## Adjusting the volume per atom of YRe2SiC (Cmcm) by biaxial strain in the (001) plane

This section follows a search for the biaxial strain in the (001) plane at which the volume per atom of YRe2SiC (Cmcm) equals 15.50 Å³ within 0.03 Å³, using PBE in GPAW. It is worth keeping in mind that the runs are limited to a fixed set of settings, namely -2, -1, 0, +1 and +2 %.

The search begins at 0 %, where the value is 15.65 Å³. Our current result is too high. We know from physics that stretching a crystal usually gives it more volume. This points to -2 % as the next setting, and the calculation gives 15.32 Å³. A straight line through the last two runs reaches the target at about -0.9 %. The nearest setting available is -1 %, which gives 15.49 Å³. Since this lies within the tolerance, no further runs are needed. In total the search took three runs.

The table below lists every run described above, in the order in which it was made.

<table>
<tr><th>strain (%)</th><th>volume per atom (Å³)</th></tr>
<tr><td>0</td><td>15.65</td></tr>
<tr><td>-2</td><td>15.32</td></tr>
<tr><td>-1</td><td>15.49</td></tr>
</table>